This entry records a search for the biaxial strain in the (100) plane at which KNbO3 (Amm2) attains a band gap of 2.03 eV to within 0.02 eV, using PBEsol in CP2K. For this question the available runs cover -1, 0, +1 and +2 % only.

A first calculation at 0 % returns 1.89 eV. Since the result is too low and one run cannot indicate the direction, +2 % is tried next, with the result 2.19 eV.

A linear estimate from the last two results puts the target near +0.9 %, so the next run is at +1 %, the closest setting available, and gives 2.04 eV. The result lies within the allowed deviation from the target, so the search ends after three runs.